In this protocol the share of Li replaced by Na is varied until the lattice parameter a of LiGe2N3 (Cmc2_1), calculated with PET-OMat-S in UPET 0.3.1, matches 9.804 Å within 0.020 Å. The setup permits computations at 0, 25, 50, 75 and 100 %, and no further settings are included in the series.

The search opens with a run at 75 %, which gives 9.885 Å. The result lies above the target. One run alone does not reveal the direction in which to move, so we try 100 % next and obtain 9.949 Å. A linear estimate based on the two latest runs puts the target near 43 %. Running at 50 %, the nearest available setting, we obtain 9.798 Å. With this value inside the tolerance, the search is complete after three runs.

Below, the runs are listed one by one in the order in which they were made.

```
share replaced (%),a (Å)
75,9.885
100,9.949
50,9.798
```